The aim was to find the biaxial strain in the (001) plane at which the mean nearest-neighbour distance of AlFe (CsCl type) reached 2.494 Å, within 0.001 Å. This was done with CHGNet 0.3.0 calculations in the chgnet package. Only the settings -1.2, 0, +1.2 and +2.4 % were available for the runs.

A first run was made at 0 % and gave 2.486 Å. At this stage the result was too low. It is known that stretching a crystal usually moves its atoms apart, so the search moved to +1.2 %. There the value was 2.494 Å. This met the target within the tolerance, which concluded the search.